Target effective hole mass within crystals that contain aluminium

Target: an effective hole mass of 0.47 mₑ, within 0.01 mₑ, among 11 crystals that contain aluminium. Candidates are run one by one with PBEsol+D3 in GPAW. Structures were relaxed beforehand with r2SCAN.

The table lists the band gap of every candidate, taken from earlier calculations.

| candidate | structure | band gap (eV) |
|---|---|---|
| AlAgSeS | I2_12_12_1 | 1.4 |
| AlGa2As3 | Cm | 0.8 |
| Al3InP4 | P-4m2 | 1.4 |
| Al3GaSbAs2P | Pm | 0.4 |
| Al3GaSb2AsP | Pm | 0.8 |
| Al2GaCd3As3Se3 | Cm | 0.7 |
| AlGa2P3 | Cm | 1.5 |
| Al3BAsP3 | Pmm2 | 0.8 |
| AlGa2N3 | Imm2 | 2.5 |
| Al3GaSb3P | Pm | 0.4 |
| Al2CdTe4 | I-4 | 1.6 |

Earlier results show a pattern for crystals that contain aluminium. Those with a larger band gap mostly also have a larger effective hole mass, which guides the next pick. First: Al2GaCd3As3Se3, with an effective hole mass of 0.15 mₑ. That is too low, so a crystal with a larger band gap is next: AlGa2P3, at 1.5 eV. It gives 0.25 mₑ. Below the target. A larger band gap is tried with AlGa2N3 (2.5 eV), which gives 0.47 mₑ. This is the crystal that was sought, and the search ends.